Among 13 crystals that contain gallium, one with a band gap of 0.445 eV, within 0.060 eV, is sought. Calculations use LDA in CP2K 2026.2, one candidate per run. The table below gives the mean atomic mass of every candidate, which is known beforehand.

| candidate | mean atomic mass (u) |
|---|---|
| Al2Ga4As3P3 (Cm) | 54 |
| Ga3BiAsP (Imm2) | 87 |
| Al2Ga5Sb4P3 (R3m) | 70 |
| AlGaIn4As2P4 (C222) | 69 |
| Ga8Se7S (Pm) | 71 |
| LaGa2Ni (Cmmm) | 84 |
| ScGaIn4N6 (P3m1) | 55 |
| Ga3InP4 (P-4m2) | 56 |
| GaInGe2Te5 (P3m1) | 108 |
| MgScGaSnN4 (Pm) | 39 |
| Al2GaSb3 (I-4m2) | 81 |
| Al2GaBiAs2 (P3m1) | 80 |
| LaYGa2O6 (P4/mmm) | 46 |

Earlier results for crystals that contain gallium show that a higher mean atomic mass mostly goes with a smaller band gap. This guides the choice among crystals that contain gallium.

Candidate 1: MgScGaSnN4. Result: 1.440 eV. To bring the value down, a crystal with a higher mean atomic mass is taken: ScGaIn4N6, at 55 u. Its result is 0.464 eV. This crystal meets the target of 0.445 eV within tolerance. The search ends after two runs.